The density of Co3IrSi4 (R3) depends on the strain along [0001] under uniaxial stress. We look for the strain along [0001] under uniaxial stress at which it equals 8.52 g/cm³, within 0.01 g/cm³. All runs use PBE in VASP 6.6.1. The calculations are limited to the settings -1, 0, +1 and +2 %.

Start with a run at 0 %. This gives 8.59 g/cm³. Physics helps here: stretching a crystal usually lowers its density. The current value is too high. So we move to +2 %. Its result is 8.52 g/cm³. The value matches the target within the tolerance. The search is complete after two runs.